The task is to find the biaxial strain in the (100) plane at which MgSiAs2 (I-42d) has a reflectance at 589 nm of 39.88 %. A result within 0.06 % counts. We use PBEsol in GPAW 26.7.0. We can only run the calculation at a fixed set of settings. These are -4.5, -3, -1.5 and 0 %.

Our starting point is 0 %. There the value is 40.42 %.

The first run sat at the edge of the available settings. Its result was too high, so every remaining candidate lies on one side. We try −1.5 % and get 39.90 %. That meets the target of 39.88 %. The answer is −1.5 %, with 39.90 %. It took two runs.